At which strain along the line at right angles to a shortest lattice vector under uniaxial stress does ZrHfSn2Se8 (single layer) have a maximum zone-centre phonon frequency without LO shift of 242 cm⁻¹? A deviation of up to 1 cm⁻¹ is accepted. The search uses PBEsol calculations run in the unnamed code. Calculations can be performed at -2.4, -1.2, 0, +1.2 and +2.4 % and at no other setting.

The first setting is 0 %. It yields 238 cm⁻¹. This is below the target. A second point is needed to see the trend. It is taken at −2.4 % and gives 246 cm⁻¹. A linear estimate from the last two runs gives about −1.2 %. The closest setting available is −1.2 %. The run there gives 242 cm⁻¹. The tolerance is met. The search concludes with three runs in total.